Searching crystals that contain zirconium for a target longitudinal speed of sound

Find one of 12 crystals that contain zirconium whose longitudinal speed of sound is 6.91 km/s, within 0.10 km/s. You compute the candidates one after another using MACE-MPA-0 in MACE 0.3.16.

Here is the known mean atomic mass of each candidate.

```
candidate,structure,mean atomic mass (u)
La4ZrHf2O12,R-3,63
BaCaZr2O6,Cmcm,46
Mg2ZrHf2TiO10,Cm,44
Zr2HfNbO8,R-3m,48
ZrTi2N3,C2/m,38
Zr3Sn3N8,R3,53
Sr2ZrSnO6,P4/mmm,48
ZrHf3O8,C222,63
Zr4NbN5,R-3m,53
Zr2SnPb3O9,Cm,71
Ba2SrZr3O9,P-3m1,52
ZrTaSi2,P4/mmm,82
```

For crystals that contain zirconium, previous calculations show that mean atomic mass and longitudinal speed of sound mostly move in opposite directions. A higher mean atomic mass thus points to a lower longitudinal speed of sound, and we choose accordingly. The first candidate is Sr2ZrSnO6, and its longitudinal speed of sound comes out as 6.78 km/s. To raise the value, you take BaCaZr2O6, with a lower mean atomic mass (46 u), and obtain 6.94 km/s. That matches the target of 6.91 km/s, and the search ends after two runs.